# Searching among films with (010) faces for a target ionisation energy

The question is which of 13 films with (010) faces reaches an ionisation energy of 6.327 eV, to within 0.100 eV. Each candidate is calculated in turn using LAK in VASP 6.6.1. The crystal structures had been relaxed with r2SCAN before these calculations. Values of band gap from earlier calculations are collected for all candidates in the following table.

| candidate | crystal structure | film | band gap (eV) |
|---|---|---|---|
| Ge6TeSe5(010) | Cm | 5.9 Å | 1.1 |
| AlIn2As3(010) | Imm2 | 18.9 Å | 1.4 |
| PbF2(010) | Pnma | 5.8 Å | 4.8 |
| BiSI(010) | Pnma | 6.2 Å | 1.8 |
| OsP2(010) | Pnnm | 5.9 Å | 0.5 |
| PbSO3(010) | P2_1/m | 8.1 Å | 2.8 |
| SiGeO4(010) | Pc | 21.2 Å | 3.5 |
| HfGeO4(010) | Cmmm | 13.3 Å | 2.2 |
| CuAgS(010) | Cmcm | 13.4 Å | 0.7 |
| Cd3Te2Se(010) | Imm2 | 13.5 Å | 1.6 |
| MgCd2Te2Se(010) | Cm | 4.5 Å | 2.7 |
| B4PN3(010) | Cm | 6.8 Å | 1.8 |
| HgP4(010) | P2_1/c | 15.6 Å | 0.9 |

Earlier results for films with (010) faces show that those with a larger band gap mostly have a higher ionisation energy. This was used to guide the choice of the next candidate.

Starting with Cd3Te2Se(010), the calculated ionisation energy is 5.602 eV.

The value lies below the target. The next candidate, MgCd2Te2Se(010), has a larger band gap of 2.7 eV and gives 5.936 eV.

A linear estimate from the last two results points to a band gap of about 4.0 eV. The closest remaining candidate is SiGeO4(010), with 3.5 eV, which gives 8.351 eV.

The last two results give a linear estimate of about 2.8 eV for the band gap. Among the candidates left, PbSO3(010) is closest with 2.8 eV, and its result is 6.270 eV.

The result matches the target of 6.327 eV within the tolerance, so this crystal is the one sought.